### Target mean nearest-neighbour distance of BaSrZr2O6 (Imm2) and the corresponding strain along [100] under uniaxial stress

The task is to find the strain along [100] under uniaxial stress at which the mean nearest-neighbour distance of BaSrZr2O6 (Imm2) reaches 2.2012 Å, to within 0.0005 Å. Calculations with r2SCAN in VASP 6.6.1 are used to answer it. Only the settings -2, -1, 0, +1 and +2 % are available for calculation.

A first calculation at 0 % yields 2.2047 Å. It is known that stretching a crystal usually moves its atoms apart. As the present value is too high, the next run uses -2 %, which returns 2.1980 Å. On a linear estimate the target lies at roughly -1.0 %, so the next run was at -1 %. It gives 2.2012 Å. The result is within tolerance of the target of 2.2012 Å, and the search closes here.